Tuning the transverse strain of Ta3NbRu4 (I4/mmm) by strain along [110] under uniaxial stress

The task is to find the strain along [110] under uniaxial stress that brings the transverse strain of Ta3NbRu4 (I4/mmm) to 0.21 % within 0.05 %. To this end, calculations were performed with PBEsol in VASP. Calculations can be carried out only at the following settings: -1.6, -0.8, +0.8 and +1.6 %.

The initial run was made at -1.6 % and produced 0.48 %. It is established that a crystal that is stretched in one direction usually shrinks across it. Given that the value so far is too high, the next setting to examine is +0.8 %, and its result is -0.24 %. A linear estimate from the last two results places the target at about -0.70 %. The run was made at -0.8 %, the closest setting available, and yielded 0.24 %. This lies within the tolerance of the target, and the search is concluded after three runs.